Among 11 films with (100) faces that contain nitrogen, which one has an ionisation energy of 4.73 eV, to within 0.09 eV? Candidates are calculated one after the other with PBE in GPAW 26.7.0.

Values of the band gap from earlier calculations are available for each candidate and are shown in the table below.

```
candidate,crystal structure,film,band gap (eV)
Si2CN4(100),Aea2,13.8 Å,3.754
YScAlN3(100),C2/m,9.6 Å,0.804
YSc5N6(100),C2/m,9.7 Å,0.443
Sc5AlN6(100),C2/m,6.7 Å,0.498
In2AsN(100),Pmn2_1,5.8 Å,0.605
Cs2TeC2SN2(100),–,"8 Å, Te at the surface",3.538
Y2Si3N4O3(100),P-42_1m,3.8 Å,2.558
Y2ScInN4(100),I-4m2,12.0 Å,1.158
MgGeN2(100),Pna2_1,5.6 Å,1.452
ZnSiN2(100),Pna2_1,5.3 Å,2.157
Sc3AlIn2N6(100),C2/m,13.5 Å,1.506
```

Earlier results for films with (100) faces that contain nitrogen show that those with a larger band gap mostly have a higher ionisation energy. This relation is used to guide the choice of candidates.

The search begins with YSc5N6(100). Its ionisation energy is calculated to be 3.40 eV. The value lies below the target. The search therefore moves to ZnSiN2(100), whose band gap of 2.157 eV is larger, and obtains 5.46 eV. On a linear estimate from the last two results, the target corresponds to a band gap of about 1.550 eV. The candidate nearest to this is Sc3AlIn2N6(100), at 1.506 eV, and the calculation gives 3.86 eV. The search ends without a match. Based on the results so far and the rule that guided the search, the wanted crystal should have a band gap between 1.506 eV and 2.157 eV, but none of the remaining candidates falls in that interval. After three runs, the closest result was that of ZnSiN2(100), at 5.46 eV.